The question is which of 11 crystals of space group P6_3/mmc has an elastic constant C13 of 44 GPa, within 5 GPa. We calculate the elastic constant C13 with MACE-MPA-0 in MACE, one candidate at a time.

So before starting, here is the mean nearest-neighbour distance of each candidate, as found in earlier calculations.

```
candidate	mean nearest-neighbour distance (Å)
HfMnSi	2.569
Ti3AlC2	2.232
TaMoN2	2.182
Zr2InSi	2.743
Nb2SbC	2.409
CuAg2Sn3	2.749
BaPdSe3	2.734
Ta2Al3C4	2.043
InCuO2	1.947
Cr2AlGe	2.585
Zn4AlInO7	1.981
```

So for crystals of space group P6_3/mmc, the earlier results suggest a rule: when the mean nearest-neighbour distance is larger, the elastic constant C13 is mostly lower. We use that to pick candidates. First we calculate HfMnSi. The result is 78 GPa. The value is above the target, so we move to BaPdSe3, with its larger mean nearest-neighbour distance of 2.734 Å. It gives 25 GPa. The value is below the target, so we move to Cr2AlGe, with its smaller mean nearest-neighbour distance of 2.585 Å. It gives 43 GPa. So this crystal is the match, and the search ends after three runs.